### Finding the share of S replaced by Te that gives HfS2 (single layer) a desired lattice parameter a

At which share of S replaced by Te does the lattice parameter a of HfS2 (single layer) come to 3.86 Å, within 0.01 Å? We settle this by calculations with PET-OMAD-S in UPET. Calculations are available only at the following settings: 0, 12.5, 50, 87.5 and 100 %.

At 87.5 %, the first run gives 3.82 Å. Being below the target, this result calls for a second run to find the trend. At 50 % we obtain 3.71 Å.

That moved away from the target. The next run is therefore on the other side, at 100 %, and gives 3.86 Å. This is close enough to 3.86 Å to end the search, which took three runs in total.

To summarise the procedure, the runs are set out below in the order in which they were carried out.

```
share replaced (%)  a (Å)
87.5                 3.82
50                   3.71
100                  3.86
```